### Finding the biaxial strain in the (001) plane at which MgSiN2 (I-42d) reaches a target mean nearest-neighbour distance

The question is at which biaxial strain in the (001) plane the mean nearest-neighbour distance of MgSiN2 (I-42d) reaches 1.817 Å, within 0.001 Å. This can be answered with calculations using LDA in Quantum ESPRESSO. Of all the settings one might want, only -3.6, -2.4, -1.2 and 0 % can actually be computed.

A first run at 0 % comes out at 1.826 Å. Here it helps to recall that stretching a crystal usually moves its atoms apart. The value is currently too high, so the next run uses -2.4 % and gives 1.817 Å. That is within tolerance of the target, so the search stops here.